## Searching among crystals of three elements for a chosen minimum direct gap

Which of 8 crystals of three elements reaches a minimum direct gap of 5.84 eV, within 0.10 eV? We compute candidates one by one using B3LYP in the unnamed plane-wave code.

Earlier calculations give the volume per atom for each candidate, listed in the table below.

```
candidate	structure	volume per atom (Å³)
CuScO2	R-3m	13.1
LuSiO	R-3m	16.8
ScAgO2	R-3m	14.2
AgGaS2	P3m1	20.1
ScAgS2	P3m1	22.0
AlAgS2	P3m1	19.3
LiScO2	R-3m	12.6
AlAuTe2	I-42d	31.6
```

Within crystals of three elements, earlier results show that a larger volume per atom mostly means a smaller minimum direct gap. The search relies on this rule for these crystals only.

Starting candidate CuScO2. Result: 4.07 eV. We need a higher value and turn to LiScO2, with a smaller volume per atom of 12.6 Å³. It returns 5.85 eV. That settles it. This crystal is the one sought, found after two runs.